### Share of Si replaced by Sn needed for a chosen longitudinal speed of sound in SiGe (zinc blende)

Goal: find the share of Si replaced by Sn that gives SiGe (zinc blende) a longitudinal speed of sound of 4.72 km/s, to within 0.08 km/s. Each run is a GFN1-xTB calculation in tblite. The available settings are 0, 25, 50 and 75 %. No other settings can be run.

A first calculation at 75 % returns 4.38 km/s. The first run used an end setting and gave a value that was too low. Only settings on one side remain. The next is 50 %, which gives 4.76 km/s. That is close enough to 4.72 km/s. The search stops after two runs.